# Matching the density of states near the Fermi level of Ti (hcp) to a target through the thickness of a film with (0001) faces

Using GPAW and PBEsol, we sought the thickness of a film with (0001) faces at which the density of states near the Fermi level of Ti (hcp) comes to 1.672 states/eV per atom, with a tolerance of 0.030 states/eV per atom. Runs are available only at 4.6, 9.2, 13.7 and 18.3 Å.

At 18.3 Å, the starting value is 1.365 states/eV per atom. Since the first run was already at an end of the range and came out too low, all remaining settings lie on one side. 13.7 Å is next and gives 1.476 states/eV per atom. Right direction, too short a step. Going on to 9.2 Å gives 1.685 states/eV per atom. The result is within tolerance, which ends the search after three runs.